The aim is to find, among 11 crystals of three elements, a crystal whose Young's modulus is within 7.00 GPa of 58.50 GPa. Each candidate is calculated in turn with PET-OMat-S in UPET 0.3.1. Earlier calculations give the following values of volume per atom for the candidates.

| candidate | volume per atom (Å³) |
|---|---|
| NiCuIr (P3m1) | 12.70 |
| TiNbAl6 (Cmmm) | 15.95 |
| Ge2SnPb (R3m) | 31.78 |
| NbAlCo2 (P4/mmm) | 12.92 |
| ZrTa3C4 (Pmm2) | 12.05 |
| Si4GeSn (Imm2) | 23.20 |
| CoNiCu2 (Pmm2) | 11.28 |
| Ti2VPt (Heusler) | 15.18 |
| SnPb3S4 (Cmmm) | 26.53 |
| Mg2InAu (Pmm2) | 20.98 |
| AlNiAg (I4mm) | 14.08 |

The choice uses the trend found earlier for crystals of three elements: a larger volume per atom mostly comes with a lower Young's modulus. The first candidate, CoNiCu2, gives 178.71 GPa. Being too high, the result calls for a larger volume per atom. Si4GeSn, with 23.20 Å³, gives 110.73 GPa. Since the result is too high, we turn to a larger volume per atom and take SnPb3S4 (26.53 Å³). It gives 68.35 GPa. This is too high, so a crystal with a larger volume per atom follows: Ge2SnPb (31.78 Å³), which gives 56.79 GPa. The search therefore ends here, with this crystal as the one sought.